Which of the crystals of four elements has the wanted volume per atom

Goal: among 14 crystals of four elements, find one whose volume per atom is 23.828 Å³ within 1.000 Å³. Method: PET-MAD-S 1.6 calculations in UPET, one candidate after another. For every candidate, the mean atomic mass is already known. It is listed in the table below.

| candidate | mean atomic mass (u) |
|---|---|
| NaSnBr2Cl (P4/mmm) | 67.39 |
| ScAl2InN4 (Imma) | 33.72 |
| TiNbSi2Ge2 (F222) | 57.03 |
| Zn8Te3Se3S2 (Pm) | 75.43 |
| TiGaAgPd (F-43m) | 82.97 |
| NaMoO3F (P2_1/m) | 30.99 |
| Ge2SnTe2S (P3m1) | 91.87 |
| Ti12GaIn2Sn (P-6m2) | 62.03 |
| Na3ScI4F2 (I4/mmm) | 65.95 |
| NbSnPbC (P3m1) | 107.71 |
| Na2Ag2TeSe (P4mm) | 78.05 |
| ZrHfMo2N4 (P2/m) | 64.71 |
| GeSnSb4Se8 (Cm) | 93.58 |
| SrLa2P2Cl2 (Cc) | 71.18 |

Earlier results for crystals of four elements show that those with a higher mean atomic mass mostly have a larger volume per atom. This rule guides the choice of the next candidate. We start with Ti12GaIn2Sn, which gives 17.527 Å³. The result is below the target. The next choice is a crystal with a higher mean atomic mass: Na2Ag2TeSe, at 78.05 u. It gives 23.751 Å³. The value is within the tolerance. This crystal is therefore the one sought, and the search ends after two runs.